Among 8 crystals of three elements, we seek one with a band gap of 1.834 eV to within 0.200 eV, calculating the band gap with PBE0@PBE in GPAW for one candidate at a time. All structures had been optimised with PBE+D3(BJ) before the present calculations.

Each candidate is listed below together with its mean atomic mass, which is known beforehand.

| candidate | mean atomic mass (u) |
|---|---|
| Bi3SbTe6 (Cm) | 151.4 |
| MgIn2Se4 (spinel) | 81.4 |
| Mo2SeS3 (P2_1/m) | 61.2 |
| NaHO (P2_1/m) | 13.3 |
| MgHgS10 (C2/m) | 45.5 |
| Sb2I3Cl3 (P31m) | 91.3 |
| W2TeSe3 (P3m1) | 122.0 |
| AlOF (Pmmn) | 20.7 |

Previous results for crystals of three elements reveal an inverse correlation: those with a higher mean atomic mass mostly exhibit a smaller band gap. This informs the order of evaluation.

Sb2I3Cl3 is calculated first and gives 3.594 eV. As this exceeds the target, a crystal with a higher mean atomic mass is chosen next: W2TeSe3, with 122.0 u, which gives 1.790 eV. As this matches the target within the tolerance, the crystal sought has been found and the search terminates.